Here the task is to find which strain along [010] under uniaxial stress gives Li2SiO3 (Cmc2_1) a minimum direct gap of 5.434 eV, within 0.005 eV, and PBEsol calculations in VASP 6.6.1 do the work. We're limited here, because the only settings available for a run are 0, +1.2, +2.4 and +3.6 %.

Beginning at 0 %, the result is 5.464 eV. The first run lay at the limit of the available settings, and its value is too high. Of the settings left, +1.2 % is taken next. The result is 5.431 eV.

That is close enough, and with two runs made the search is finished. For exactly 5.434 eV, interpolation between the runs gives about +1.09 %.